This search looks among 15 crystals of three elements for a band gap of 1.794 eV within 0.200 eV. Each candidate is calculated in turn with LAK in VASP. Before these calculations, all structures were relaxed with PBEsol.

Each candidate comes with a known mean atomic mass, listed here.

```
candidate  structure  mean atomic mass (u)
MgHfO3          Cmce                    50
DyFeNi4        P-6m2                    76
ZnCd3Te4        Cmmm                   114
FePd2Pt         Pmmm                   116
Zr3GeO8        P-4m2                    40
YSc4N5          R-3m                    34
TiWSi4          Amm2                    57
Zr2Se3S           C2                    75
Pb2TeS        P4/mmm                   144
ScPO4       I4_1/amd                    23
Cu4SO          P-43m                    50
In3Bi2Sb        Pmm2                   147
CdAs2O6        P-31m                    40
InAuPd3           Cm                   126
MgGeO3          C2/c                    29
```

Guiding the choice is a rule from earlier results for crystals of three elements: as mean atomic mass rises, band gap mostly falls.

For the first candidate, FePd2Pt, the band gap comes out at 0.000 eV. Too low. Next is Zr2Se3S, whose mean atomic mass of 75 u is lower, with a result of 1.814 eV. The target of 1.794 eV is met by Zr2Se3S, with 1.814 eV, after two runs.